For MoP2 (C2/m), we searched for the biaxial strain in the (001) plane at which the density of states near the Fermi level equals 0.336 states/eV per atom to within 0.006 states/eV per atom, using PBE as implemented in GPAW. Runs could be performed only at -1.5, 0, +1.5 and +3 %.

The first run, at 0 %, gives 0.248 states/eV per atom.

This falls short of the target. A second run, at +3 %, is needed to see which way the value moves, and it gives 0.333 states/eV per atom.

This is within the tolerance of the target, and the search ends here.